## VRuO4 (Cmmm): setting the mean nearest-neighbour distance by biaxial strain in the (001) plane

This entry tracks a search over biaxial strain in the (001) plane for VRuO4 (Cmmm). The target is a mean nearest-neighbour distance of 1.8909 Å within 0.0010 Å, and each run uses PBEsol in Quantum ESPRESSO. Only -1, -0.5, 0, +0.5 and +1 % are available as settings for the runs.

The search starts at -0.5 %, which gives 1.8958 Å. Result too high at this point. It is known that stretching a crystal usually moves its atoms apart. Following that, -1 % was tried and gave 1.8912 Å. Close enough to 1.8909 Å. Done after two runs.